Using PET-OMat-S+D3(BJ) in UPET, I searched for the biaxial strain in the (0001) plane that brings the density of Te (P3_221) to 6.526 g/cm³, within 0.004 g/cm³. The settings are limited to -2.25, -1.5, -0.75 and 0 %, so any run has to use one of them.

At 0 %, the first run gave 6.473 g/cm³. The value so far is too low. Since stretching a crystal usually lowers its density, I moved to -0.75 %, which gave 6.498 g/cm³. A straight line through the last two runs reaches the target at about -1.59 %. The nearest setting available is -1.5 %, and it gave 6.528 g/cm³. Since this lies within the tolerance, no further runs were needed. The search took three runs in total.